Our goal here: a density of 5.665 g/cm³ for ZrTiO4 (P-4m2), within 0.020 g/cm³, by choosing the right pressure. All runs are done with PBEsol in CP2K. The settings we are able to run are 0, 3, 6 and 12 GPa, and no others.

The first setting is 0 GPa, which gives 5.361 g/cm³. It helps to remember that pressure raises the density. Our value is too low, so 3 GPa is the next setting on the right side, and it gives 5.445 g/cm³. A linear estimate from the last two runs points to about 10.9 GPa. We take 12 GPa, the closest available setting, and get 5.675 g/cm³. That is close enough to 5.665 g/cm³, and the search ends after three runs.